The task is to find, among 9 crystals that contain arsenic, a crystal with a band gap of 1.54 eV, to within 0.04 eV. Each candidate is calculated separately with r2SCAN+D4 in the unnamed plane-wave code. For each candidate the formation energy is already known from previous calculations, as shown below.

| candidate | formation energy (eV/atom) |
|---|---|
| In2AsP (I-42d) | −0.369 |
| Ga5AsP3N (Imm2) | −0.398 |
| AlIn2AsP2 (P3m1) | −0.447 |
| Al2GaAs2P (P3m1) | −0.590 |
| Al5Ga3As4P4 (Cm) | −0.343 |
| Al2In4SbAs3P2 (P1) | −0.407 |
| Ga4SbAs3 (Cm) | −0.353 |
| Al2Ga3As4P (R3m) | −0.524 |
| In4SbAs3 (Cm) | −0.312 |

Among crystals that contain arsenic, a higher formation energy has mostly gone with a smaller band gap in earlier results. The search uses this to choose candidates.

The search begins with Al2In4SbAs3P2, which gives 0.81 eV.

This is too low, so the next candidate has a lower formation energy: Al2Ga3As4P, with −0.524 eV/atom. It gives 1.45 eV.

We need a higher value and therefore a lower formation energy. The next candidate, Al2GaAs2P (−0.590 eV/atom), yields 1.60 eV.

The earlier results narrow the wanted formation energy to the range from −0.590 eV/atom to −0.524 eV/atom. None of the candidates not yet computed lies inside it, so the search stops here. The result closest to 1.54 eV was that of Al2GaAs2P, 1.60 eV.